We search 13 crystals of three elements for one with a band gap of 2.6 eV, within 0.2 eV. Each candidate is calculated in turn with G0W0@PBE in VASP 6.6.1. All calculations start from structures relaxed with PBEsol.

The known mean atomic mass of each candidate is given in the following table.

| candidate | structure | mean atomic mass (u) |
|---|---|---|
| In2AsP | P3m1 | 83.9 |
| BaSnO2 | P4mm | 72.0 |
| BiVO4 | I4_1/a | 54.0 |
| Al3GaO6 | R-3 | 24.7 |
| ScHO2 | Pmn2_1 | 19.5 |
| ZrCoSb | half-Heusler | 90.6 |
| GaInN2 | R-3m | 53.1 |
| LiGaSe2 | P-4m2 | 58.7 |
| Ga3AlAs4 | P3m1 | 67.0 |
| Al4SeS3 | Pm | 35.4 |
| In2BP3 | I-4m2 | 55.6 |
| NaLi2Sb | Heusler | 39.7 |
| ScAl3O6 | Pm | 22.2 |

In earlier results for crystals of three elements, a higher mean atomic mass usually came with a smaller band gap. The search makes use of this.

The first candidate is GaInN2, and its band gap comes out as 1.1 eV. Too low, so we pick a lower mean atomic mass. For NaLi2Sb, with 39.7 u, we get 1.5 eV. That falls short. A crystal with a lower mean atomic mass is next, namely Al4SeS3 at 35.4 u, giving 2.8 eV. This is the crystal we were after, which ends the search after three runs.